**Search over strain along [11-20] under uniaxial stress for a target mean nearest-neighbour distance of Ag2Sn3 (P-3m1)**

Goal: the strain along [11-20] under uniaxial stress at which the mean nearest-neighbour distance of Ag2Sn3 (P-3m1) reaches 2.9065 Å, within 0.0003 Å. Calculations use PBE in VASP. Calculations can be done for -3, -2, -1 and 0 % and for no other settings.

The first run is at 0 %. It gives 2.9170 Å.

The value so far is too high. It is known that stretching a crystal usually moves its atoms apart. So the next setting is -2 %. It gives 2.9074 Å.

The last step went the right way but not far enough. The next run is at -3 %. It gives 2.9067 Å.

This is within the tolerance. The search ends here.